**How the strain along [001] under uniaxial stress must be set to reach the wanted birefringence in CuBC4N4 (P-43m)**

Find the strain along [001] under uniaxial stress that brings the birefringence of CuBC4N4 (P-43m) to -0.035 within 0.003. Calculations use PBEsol in the unnamed plane-wave code. The available settings are -4.5, -3, -1.5 and 0 %. Runs cannot be performed anywhere else.

A first calculation at 0 % yields 0.000. The first run, at the outermost setting, gave a value that is too high. With that, the search can only move in one direction. Next comes -1.5 %, with a result of -0.017.

A linear estimate from the last two runs puts the target near -3.1 %. We take the closest setting, -3 %, and obtain -0.034. That lies within the tolerance, and the search is complete after three runs.